Which of 11 crystals that contain hafnium has a formation energy of -0.951 eV/atom, within 0.090 eV/atom? The formation energy is calculated for one candidate at a time with PBE in CP2K. The known mean atomic masses of the candidates are as follows.

```
candidate            mean atomic mass (u)
Hf3Mo3CN5 (P3m1)                     75.4
HfNbWN3 (Imm2)                       82.9
Hf3Nb3Al2C4 (P3m1)                   76.3
HfTaSiGe (Pmn2_1)                   115.0
HfIrSi2 (Pmn2_1)                    106.7
HfSiSn2O8 (C2)                       47.7
ZrHfTiGeO8 (P2)                      43.2
Hf3TiS8 (Pmm2)                       70.0
Ba2CaHf3O9 (P4/mmm)                  66.3
HfTiGe2O6 (P4/mmm)                   46.8
ZrHfNb2Se8 (P2/m)                    90.6
```

Earlier results for crystals that contain hafnium show that those with a higher mean atomic mass mostly have a higher formation energy. This guides the choice of candidate.

HfTiGe2O6 is taken first. Its formation energy is -2.090 eV/atom. With the result below the target, Hf3Mo3CN5 follows, having a mean atomic mass of 75.4 u, which is higher. Its result is -0.947 eV/atom. With the target of -0.951 eV/atom met within the tolerance, the search ends here, after two runs, with this crystal.